Which of the crystals that contain antimony had the wanted minimum direct gap

The goal was to find, among 17 crystals that contain antimony, a crystal with a minimum direct gap of 1.57 eV, give or take 0.10 eV. Candidates were calculated one by one with r2SCAN in VASP. The structures used here had first been relaxed with PBEsol. For each candidate, the mean atomic mass was known beforehand:

| candidate | mean atomic mass (u) |
|---|---|
| Al2GaSb3 (Imm2) | 81.49 |
| Al2Ga2SbAs3 (Amm2) | 67.49 |
| KSbF6 (Fm-3m) | 34.36 |
| Ba2AgSb (Heusler) | 126.07 |
| AlBSbAs (R3m) | 58.62 |
| BSbO4 (I4_1/amd) | 32.76 |
| AlGaSbP (R3m) | 62.36 |
| Sb4N3F3 (C2/m) | 58.61 |
| Sr2SbCl (P3m1) | 83.11 |
| Al3GaSb4 (P-43m) | 79.71 |
| Mg2SbCl (P3m1) | 51.45 |
| LiNbAlSbO6 (Pm) | 34.46 |
| AlInSbAs (P3m1) | 84.62 |
| B4SbAs2P (R3m) | 43.23 |
| Al2Ga3Sb5 (Imm2) | 87.19 |
| Bi2Sb2Te5Se (Cm) | 137.85 |
| Al2GaSb2As (Cm) | 73.69 |

The choice of candidates drew on a pattern seen earlier in crystals that contain antimony: where the mean atomic mass was higher, the minimum direct gap was mostly smaller. First came Al2GaSb2As, and its minimum direct gap turned out to be 1.35 eV. The result fell short, so a crystal with a lower mean atomic mass came next. Al2Ga2SbAs3, at 67.49 u, gave 0.71 eV. Contrary to the rule of thumb, Al2Ga2SbAs3 took the value further from the target. The mean atomic mass alone did not decide the outcome, and the search continued. With the result too low, the next pick was B4SbAs2P, whose mean atomic mass was lower at 43.23 u. It gave 1.60 eV. That was close enough to 1.57 eV, so this crystal was the one the search had been looking for. It took three runs.